InAu4Sb (F-43m): setting the volume per atom by pressure

Search log for InAu4Sb (F-43m): which pressure gives a volume per atom of 18.87 Å³, with a tolerance of 0.06 Å³? Each point is a PBEsol calculation in VASP. Only 0, 2, 4, 6 and 8 GPa are available as settings for the runs.

At 6 GPa, the first calculation returns 19.08 Å³. Result too high at this point. It is known that pressure lowers the volume per atom. Following that, 8 GPa was tried and gave 18.84 Å³. This meets the tolerance. Search finished.